Which strain along [0001] under uniaxial stress brings the mean nearest-neighbour distance of MnFeNi (P3m1) to 2.3671 Å, within 0.0005 Å? PBEsol calculations in Quantum ESPRESSO 7.5 give the answer. Settings are limited to -2.25, -1.5, -0.75 and 0 %.

The search starts at -1.5 %, which gives 2.3605 Å. Because stretching a crystal usually moves its atoms apart, a value that is too low points to -0.75 % as the next setting. It gives 2.3638 Å.

The linear estimate from the last two runs is about 0.00 %, so the next run is at 0 %, the nearest setting: 2.3670 Å. This is within tolerance of the target, so the search ends.